## The share of Si replaced by Ge that gives ZrHfCo4Si4 (Cmmm) a chosen volume per atom

At which share of Si replaced by Ge does the volume per atom of ZrHfCo4Si4 (Cmmm) come to 14.17 Å³, within 0.06 Å³? Calculations with PBE in SIESTA answer this. Runs are possible at 0, 25, 50, 75 and 100 % only.

The initial setting is 25 %, and the result is 13.87 Å³. That falls short of the target. To learn which way to go, a second run at 75 % follows and returns 14.52 Å³. By a linear estimate from the last two runs, the target lies at about 48 %. At the nearest setting, 50 %, the result is 14.19 Å³. With this result inside the tolerance, the search concludes after three runs.